I search 10 crystals of space group Cmmm for a band gap of 5.091 eV, within 0.100 eV. Each candidate gets its own HSEsol calculation in VASP. For the structures, I rely on relaxations done with PBEsol before the present calculations.

The mean atomic mass is known for all candidates, as listed below.

```
candidate	mean atomic mass (u)
TiSi3O8	21.7
HfSiO4	45.1
HfSi3O8	32.6
LaNbO4	49.3
Si3GeO8	23.7
Ba3Ti2PbO9	57.3
TlAsCl4	70.2
Si3SnO8	27.6
Ba3Ti2SnO9	51.4
ZrSi3O8	25.3
```

Earlier results for crystals of space group Cmmm show that those with a higher mean atomic mass mostly have a smaller band gap, and I use that to guide the choice.

My first calculation is for LaNbO4 and gives 3.374 eV. The value is too low. Next is Si3SnO8, with a lower mean atomic mass of 27.6 u, and it gives 5.256 eV. Going by a straight line through the last two results, the target lies near a mean atomic mass of 29.5 u. The closest remaining candidate is HfSi3O8, at 32.6 u, which gives 5.049 eV. This lies within the tolerance, so the search ends with this crystal after three runs.